We ask which of 13 crystals that contain strontium has a shear modulus of 30.16 GPa, within 3.00 GPa, and calculate the shear modulus one candidate at a time with PBEsol in VASP.

The table below lists the formation energy of every candidate from earlier calculations.

```
candidate           formation energy (eV/atom)
SrCaCu4Si4 (Cmmm)                       −0.421
SrCa2Sb2 (P-3m1)                        −1.031
SrCa2P2 (P-3m1)                         −1.145
SrTi2PbO6 (Pmm2)                        −2.848
Sr6GeO8 (Fm-3m)                         −2.614
Sr3CaS4 (Pm-3m)                         −2.173
K2SrNb2O7 (I4/mmm)                      −2.749
BaSrIN (R3m)                            −1.205
Sr2PBr (R-3m)                           −1.641
SrCd2Si2 (I4/mmm)                       −0.248
Sr2HfTaO6 (P4/mmm)                      −3.215
Sr2ZrTiO6 (P4/m)                        −3.318
Sr3ZnO4 (Pm-3m)                         −2.294
```

The search draws on earlier results for crystals that contain strontium, in which the shear modulus is mostly lower where the formation energy is higher. The search starts with Sr2ZrTiO6 and yields 102.28 GPa. The result exceeds the target. We therefore pick SrCaCu4Si4, whose formation energy is higher at −0.421 eV/atom, and obtain 61.46 GPa. Since the value lies above the target, we choose a higher formation energy and calculate SrCd2Si2 (−0.248 eV/atom), which gives 28.25 GPa. It is the crystal the search is after, so no further candidate is checked.